Which of 11 crystals of four elements reaches a formation energy of −0.85 eV/atom, within 0.09 eV/atom? To answer this, the formation energy is computed with r2SCAN in VASP for one candidate at a time. The table below lists the mean nearest-neighbour distance of each candidate, as known from earlier calculations.

```
candidate    structure  mean nearest-neighbour distance (Å)
Cs2TlAuI6       P4/mmm                                 3.17
ScNb2AlO8         C222                                 1.95
CaZrPd4P4         C2/m                                 2.43
CoNi3Si2Ge2         Pm                                 2.29
V2Co3PtSi2          Pm                                 2.34
FeRuBi2O6         C2/m                                 2.03
InAuPdSb         F-43m                                 2.98
NbAlPb2O6         Pmm2                                 2.03
Ti2NbCN2          Amm2                                 2.14
Y3Sc2InN6        P-3m1                                 2.35
TiWSiGe           Pmm2                                 2.61
```

Among crystals of four elements, earlier results show that those with a larger mean nearest-neighbour distance mostly have a higher formation energy. This guides the choice of the next candidate.

The first candidate is Y3Sc2InN6, whose formation energy comes out as −1.71 eV/atom. Since the result lies below the target, a crystal with a larger mean nearest-neighbour distance is taken next: TiWSiGe, at 2.61 Å, which gives −0.17 eV/atom. The linear estimate from the last two results is a mean nearest-neighbour distance of about 2.50 Å. Among those left, CaZrPd4P4 lies closest (2.43 Å) and gives −0.82 eV/atom. With this value the crystal meets the requirement, and no further candidates need to be calculated.